Which biaxial strain in the (10-10) plane gives MgZnCd2O4 (P3m1) an in-plane stress of -3.0 GPa, within 0.3 GPa? Runs with SevenNet-l3i5 in SevenNet settle the question. Calculations are available only at the following settings: -2.4, -1.2, +1.2 and +2.4 %.

The first run, at +2.4 %, gives 3.4 GPa. Because more stretching needs more tensile stress and the value so far is too high, +1.2 % is the setting to try next. It gives 1.7 GPa. A linear estimate from the last two runs points to about -2.1 %. The closest setting available is -2.4 %, which gives -3.2 GPa. The target of -3.0 GPa is thus met within the tolerance, and the search stops here.